### Target mean nearest-neighbour distance among crystals of space group Pc

Target: a mean nearest-neighbour distance of 2.3663 Å, within 0.0200 Å, among 9 crystals of space group Pc. Each candidate is calculated in turn with SevenNet-l3i5+D3(BJ) in SevenNet.

For all candidates, the mean atomic mass is known beforehand:

| candidate | mean atomic mass (u) |
|---|---|
| Os2P2NCl | 81.98 |
| ZrHfO4 | 55.62 |
| ScGaInN3 | 45.25 |
| GeSeS | 61.22 |
| GaSeBr7 | 78.67 |
| Hf2SiSnO8 | 52.65 |
| Cs2ZnCdO3 | 70.23 |
| Mg2SiGeN4 | 25.67 |
| HfTiSe4 | 90.37 |

The choice is guided by earlier results for crystals of space group Pc: where the mean atomic mass is higher, the mean nearest-neighbour distance is mostly larger as well. The first candidate is Hf2SiSnO8, with a mean nearest-neighbour distance of 1.9270 Å. To raise the result, HfTiSe4 is chosen for its higher mean atomic mass of 90.37 u. It gives 2.5681 Å. A straight line through the last two results puts the target at a mean atomic mass of about 78.50 u. Of those left, GaSeBr7 comes nearest (78.67 u) and gives 2.3630 Å. GaSeBr7 gives 2.3630 Å and so meets the target, after three runs.